Which of these 10 crystals of space group R3 reaches a band gap of 2.8 eV, to within 0.1 eV? Candidates were calculated one by one, optB88-vdW in SIESTA.

Each candidate already has a calculated formation energy from earlier work. These are the values:

```
candidate,formation energy (eV/atom)
Sc2GaInO6,-2.9795
ScGaIn2O6,-2.4379
La3ScO6,-3.7561
Mg6Se5S,-1.4505
La2ScInO6,-3.3452
GaIn3O6,-1.9020
LuAlGa2O6,-2.7357
Cd2AsPSe6,-0.2480
Zn6Se5S,-0.7381
Pd4Bi4Te3Se,-0.2782
```

In crystals of space group R3, the formation energy and band gap have mostly moved in opposite directions in earlier results: a higher formation energy, a smaller band gap. That is used to pick the next candidate. Starting with La2ScInO6, the band gap comes out as 4.0 eV. That is above target. Next is ScGaIn2O6, with a higher formation energy of -2.4379 eV/atom. Result: 2.1 eV. A linear estimate through the last two runs gives about -2.7722 eV/atom in formation energy. The closest candidate not yet run is LuAlGa2O6, at -2.7357 eV/atom. It gives 2.8 eV. This crystal meets the target within the tolerance. Total: three runs.